# Which of the crystals that contain calcium has the wanted formation energy

Task: pick out, from 10 crystals that contain calcium, one with a formation energy of −0.95 eV/atom (within 0.10 eV/atom). The formation energy comes from PBEsol runs in VASP, one crystal per run.

Earlier calculations give the volume per atom of each candidate. They are listed below.

| candidate | volume per atom (Å³) |
|---|---|
| Na2CaSiO4 (I-42m) | 12.59 |
| SrCaHf2O6 (Fm-3m) | 13.58 |
| Ca2PI (P3m1) | 31.79 |
| CaSn2Sb2 (P-3m1) | 30.95 |
| BaCaI2F2 (R3m) | 29.10 |
| CaSeO4 (F-43m) | 16.82 |
| SrCaW2O8 (I-4) | 13.68 |
| SrCaHg4Bi4 (P2/m) | 27.64 |
| CaAlTlN2 (Cm) | 14.41 |
| BaCaZrHfO6 (Pmmm) | 14.06 |

Earlier work on crystals that contain calcium helps here. In those crystals, the formation energy mostly rises as the volume per atom rises. So we pick candidates accordingly.

The first candidate is BaCaZrHfO6. Its formation energy comes out at −3.36 eV/atom.

A larger volume per atom should bring the value up. So we try CaSn2Sb2, at 30.95 Å³. The result is −0.26 eV/atom.

Drawing a straight line through the last two results suggests a volume per atom of about 27.19 Å³. Next is SrCaHg4Bi4, which comes nearest with 27.64 Å³. It returns −0.39 eV/atom.

A smaller volume per atom should bring the value down. So we try CaSeO4, at 16.82 Å³. The result is −1.26 eV/atom.

After four runs, the search stops without finding the crystal. The results and the guiding rule point to a volume per atom between 16.82 Å³ and 27.64 Å³. No candidate left untried lies in that interval. The nearest was CaSeO4, with −1.26 eV/atom.